**Finding the pressure that gives GaAs (zinc blende) a wanted lattice parameter a**

For GaAs (zinc blende) I look for the pressure that brings the lattice parameter a to 5.659 Å within 0.008 Å. The runs are bond-order calculations done in LAMMPS 22 Jul 2025. The available settings are limited to 0, 2, 4 and 8 GPa. No other settings can be run.

The first run, at 4 GPa, gives 5.573 Å.

I next try 0 GPa, because the current value is too low and pressure usually shortens the lattice parameters. The run gives 5.664 Å.

This meets the target of 5.659 Å within the tolerance, so no further run is needed.

Interpolation between the runs puts exactly 5.659 Å at about 0.22 GPa.